Search for B3AsO6 (C2): at what strain along [001] under uniaxial stress is the minimum direct gap equal to 4.65 eV, within 0.02 eV? Each run is a PBEsol calculation in SIESTA 5.4.2. Structures were relaxed with r2SCAN before these calculations. Runs are available only at 0, +1, +2 and +3 %.

At 0 %, the first run gives 4.85 eV. The first run used the setting at the end of the range, and its value was too high. Only settings on one side remain. The next run uses +1 % and gives 4.75 eV.

A straight line through the two latest runs meets the target at about +2.0 %. At +2 %, the nearest setting, the run gives 4.65 eV. This is within the tolerance. The search ends.